### Candidates for a given elastic constant C11 among crystals of space group I-4m2 that contain carbon

It is to be found which of 9 crystals of space group I-4m2 that contain carbon reaches an elastic constant C11 of 401 GPa to within 10 GPa. For this, MACE-MPA-0 calculations in MACE 0.3.16 are run on one candidate at a time.

Earlier calculations provide the volume per atom of every candidate, as shown below.

| candidate | volume per atom (Å³) |
|---|---|
| Si3GeC2 | 13.3 |
| Hf2Ti2CN | 14.4 |
| Si9C | 18.1 |
| HfSi4Ge2C3 | 15.1 |
| Ti2Mo2CN | 13.1 |
| Si2C | 13.0 |
| Si4SnC5 | 11.6 |
| Si5GeC4 | 12.2 |
| Ta2Mo2CN | 12.7 |

The selection is guided by a trend seen in earlier results for crystals of space group I-4m2 that contain carbon: where the volume per atom is larger, the elastic constant C11 is mostly lower. A first calculation was made for Si5GeC4, giving 330 GPa. Since the result was too low, Si4SnC5 was chosen next for its smaller volume per atom of 11.6 Å³. A value of 405 GPa was obtained. With this result, the crystal sought is identified, and the search is stopped.